Finding the pressure that gives AlIr (CsCl type) a chosen Fermi velocity

We want to find the pressure at which AlIr (CsCl type) has a Fermi velocity of 4.826 ×10⁵ m/s, give or take 0.009 ×10⁵ m/s. To get there we run SCAN calculations in GPAW. The list of possible settings is short: 0, 2.5, 5 and 7.5 GPa. Nothing outside that list can be run.

We begin at 7.5 GPa, which gives 4.884 ×10⁵ m/s. Since the first run sat at one end of the range and its value was already too high, there is only one direction left to go. So we move to 2.5 GPa, which gives 4.770 ×10⁵ m/s. The linear estimate from the last two runs is about 5.0 GPa. We take 5 GPa, the nearest setting we have, which gives 4.828 ×10⁵ m/s. That is within the tolerance of the target, so the search ends here.